The question for Ta2Nb5VN8 (P3m1) is which pressure gives a lattice parameter c of 23.574 Å within 0.007 Å. Runs with PET-MAD-S 1.6 in UPET 0.3.1 settle it. Calculations can be done at 0, 3, 6, 9 and 12 GPa only, which sets the resolution of the answer.

Starting from 0 GPa, the calculation returns 23.657 Å. The value so far is too high. Since pressure usually shortens the lattice parameters, the next run moves to 3 GPa. It gives 23.627 Å. From the last two runs, a linear estimate gives 8.3 GPa. At 9 GPa, the closest available setting, the result is 23.560 Å. The results at 3 GPa and 9 GPa bracket the target. A run at 6 GPa, between the two, yields 23.593 Å. Between the neighbouring settings 6 GPa and 9 GPa, the result passes 23.574 Å, but neither setting lands within the tolerance. The best available is 9 GPa, which gives 23.560 Å. Interpolating linearly between the two results gives an estimate of about 7.7 GPa.